Using VASP 6.6.1 at the PBEsol level, I search for the biaxial strain in the (001) plane that brings the volume per atom of Ba2VSbO6 (Fm-3m) to 13.03 Å³, with a tolerance of 0.03 Å³. Only the settings -1.2, 0, +1.2 and +2.4 % could be computed, so the answer has to be chosen from among them.

I begin at 0 %, where I find 13.21 Å³.

At this point my result was too high. It is known that stretching a crystal usually gives it more volume, so the next setting I chose was -1.2 %, and it yielded 13.03 Å³. The result agrees with 13.03 Å³ within the tolerance, which concluded the search. In total I made two runs.